**Searching crystals of space group I-4m2 that contain phosphorus for a chosen basal-plane lattice thermal conductivity at 300 K**

The question here is which of 10 crystals of space group I-4m2 that contain phosphorus has a basal-plane lattice thermal conductivity at 300 K of 49.25 W/(m K), within 3.00 W/(m K). The basal-plane lattice thermal conductivity at 300 K is calculated one candidate at a time with PBEsol in VASP.

The following table shows the transverse speed of sound of the candidates, which is known from earlier calculations.

| candidate | transverse speed of sound (km/s) |
|---|---|
| Al3As2P | 3.554 |
| GaB2P3 | 5.280 |
| Ga3SbP2 | 2.981 |
| Al2InSbP2 | 2.974 |
| In3AsP2 | 2.448 |
| In3P2N | 2.527 |
| Al3AsP2 | 3.920 |
| B3PN2 | 8.723 |
| Ga3AsP2 | 3.292 |
| Ga3P2N | 3.600 |

Among crystals of space group I-4m2 that contain phosphorus, a higher transverse speed of sound has mostly been found together with a higher basal-plane lattice thermal conductivity at 300 K in earlier results, so this helped decide which candidate to try next.

Ga3AsP2 is calculated first, with a result of 40.92 W/(m K).

This is too low, so the next candidate has a higher transverse speed of sound: Al3As2P, with 3.554 km/s. It gives 48.64 W/(m K).

This result is close enough to the target of 49.25 W/(m K), so the search ends with this crystal after two runs.